### Screening crystals that contain vanadium by density of states near the Fermi level

The question is which of 10 crystals that contain vanadium has a density of states near the Fermi level of 2.1 states/eV per atom, within 0.1 states/eV per atom. I calculated the density of states near the Fermi level one candidate at a time with PBE in GPAW. For each candidate, the mean nearest-neighbour distance is known from earlier calculations and is shown below.

\begin{tabular}{lrr}
\hline
candidate & structure & mean nearest-neighbour distance (Å) \\
\hline
V3Pb & Pm-3n & 2.5872 \\
TaVAsP & Imm2 & 2.4970 \\
VMoS5 & I4mm & 2.2190 \\
VGaSiC & P3m1 & 2.0307 \\
VFeCoGe & F-43m & 2.4946 \\
ZrV2 & cubic Laves & 2.7510 \\
TiVGe2 & Pmm2 & 2.6618 \\
VB2 & P6/mmm & 1.9223 \\
VP & NiAs type & 2.4009 \\
HfVB2 & P4/mmm & 2.2871 \\
\hline
\end{tabular}

In earlier results for crystals that contain vanadium, the ones with a larger mean nearest-neighbour distance mostly had a higher density of states near the Fermi level, which is what I used here.

I began with VB2. Its density of states near the Fermi level comes out at 0.4 states/eV per atom. That is too low. The next candidate has a larger mean nearest-neighbour distance. It is ZrV2, at 2.7510 Å, and it gives 2.1 states/eV per atom. This crystal is the one I was searching for.